Using MACE 0.3.16 with MACE-MPA-0, the transverse speed of sound is calculated for candidates from 15 crystals of four elements, one at a time, until one reaches 2.76 km/s within 0.10 km/s.

The mean atomic mass is already known for every candidate and is listed below.

| candidate | mean atomic mass (u) |
|---|---|
| Ba3HfSn2O9 (Cmmm) | 64.79 |
| YScInN3 (Pm) | 48.45 |
| MgZn3Cd4O8 (P1) | 49.88 |
| Al2B2PN3 (Pm) | 18.57 |
| AlGaInSb3 (P3m1) | 96.13 |
| NiCuPtMo9 (P4mm) | 98.41 |
| NaLiTa2O6 (Pmm2) | 48.78 |
| YSc2GaN4 (P4/mmm) | 38.07 |
| TaW2CN2 (P3m1) | 98.11 |
| Hf2NbWO8 (P1) | 63.48 |
| Ba3HfTi2O9 (P-3m1) | 55.35 |
| La3Al2CoO9 (P4/mmm) | 44.91 |
| ZrWSn2S8 (C2/m) | 64.08 |
| CsYNi4As4 (C2/m) | 75.63 |
| Sr2ZrSnO6 (P4/mmm) | 48.12 |

Earlier results for crystals of four elements show that those with a higher mean atomic mass mostly have a lower transverse speed of sound, and this guides the choice of candidates. First to be calculated is Ba3HfTi2O9, with a transverse speed of sound of 3.84 km/s. Since the result is above the target, AlGaInSb3 is chosen next for its higher mean atomic mass of 96.13 u. Its result is 2.10 km/s. A straight line through the two most recent results gives an estimated mean atomic mass of 80.66 u for the target. CsYNi4As4, whose mean atomic mass of 75.63 u is the nearest available, gives 1.92 km/s. CsYNi4As4 does not follow the expected trend: its result is further from the target. The mean atomic mass alone is therefore not a reliable guide, and the search carries on. Since the result is below the target, Hf2NbWO8 is chosen next for its lower mean atomic mass of 63.48 u. Its result is 2.69 km/s. The result is within tolerance of the target, which identifies this as the crystal sought.